Among 10 crystals that contain cobalt, the aim was to find one whose maximum atomic spin moment is 0.66 μB, give or take 0.05 μB. Each candidate was calculated in turn with MS2, using VASP 6.6.1. For the geometries, I used structures that had been relaxed with PBE beforehand.

For each candidate, the density of states near the Fermi level is known from earlier work, and I've listed it below.

| candidate | DOS within 0.2 eV of the Fermi level (states/eV per atom) |
|---|---|
| Al2CoCu2 (R3m) | 0.51 |
| CoRh (R-3m) | 1.29 |
| AlCo2Cu (P-6m2) | 0.44 |
| AlCo2Ag (P-6m2) | 0.51 |
| FeCoB2 (Amm2) | 0.54 |
| MnCoB2 (Pmn2_1) | 0.43 |
| Co2Ni2SiGe (P3m1) | 0.48 |
| Al5CoAg2 (P-3m1) | 0.39 |
| CoNi2PtB2 (Fmm2) | 0.59 |
| CoNiRu2Si4 (Pm) | 0.20 |

Within crystals that contain cobalt, earlier results point to a larger maximum atomic spin moment for those with a higher density of states near the Fermi level in most cases, so I used that as a guide.

First up was Al2CoCu2, at 1.50 μB.

Being above the target, this pointed towards a lower density of states near the Fermi level, so I took CoNiRu2Si4 next, with a density of states near the Fermi level of 0.20 states/eV per atom, and got 0.57 μB.

Since the result is below the target, I picked Al5CoAg2, whose density of states near the Fermi level is higher, at 0.39 states/eV per atom. It came out at 1.12 μB.

No luck, I'm sorry to say. The search is done, and whilst the results and the guiding rule suggest a density of states near the Fermi level somewhere from 0.20 states/eV per atom to 0.39 states/eV per atom, there isn't an untried candidate within those bounds. Of everything tested, CoNiRu2Si4 came nearest, at 0.57 μB.